Search for the strain along [010] under uniaxial stress that gives MgSiN2 (Pna2_1) the wanted volume per atom

Using VASP 6.6.1 with PBE+D3(BJ), a series of runs for MgSiN2 (Pna2_1) was made to locate the strain along [010] under uniaxial stress that gives a volume per atom of 10.60 Å³ to within 0.01 Å³. Only the settings -1.2, 0, +1.2 and +2.4 % were accessible in the calculations.

A value of 10.52 Å³ is obtained in the first run, at -1.2 %. Because stretching a crystal usually gives it more volume, a result that is too low points to 0 % as the next setting. That run gives 10.57 Å³.

The linear estimate based on the last two runs is about +0.7 %. Running at the nearest available setting, +1.2 %, yields 10.60 Å³. That is close enough to 10.60 Å³, and the search concludes after three runs.